### HfO2 (P4_2/nmc) and biaxial strain in the (001) plane: a step-by-step search for a wanted mean nearest-neighbour distance

Suppose we want the mean nearest-neighbour distance of HfO2 (P4_2/nmc) to be 2.072 Å, within 0.002 Å. At which biaxial strain in the (001) plane does this happen? We find out through calculations with PBE, run in CP2K. Only -2, -1, 0, +1 and +2 % are available as settings for the runs, and any answer must be chosen from among them.

Our first calculation, at +1 %, yields 2.062 Å. Because the current value is too low, we need to push it the other way. Here a basic physical fact helps: stretching a crystal usually moves its atoms apart. Following it, we choose +2 % and obtain 2.072 Å. That result is close enough to the target, 2.072 Å, and the search ends after two runs.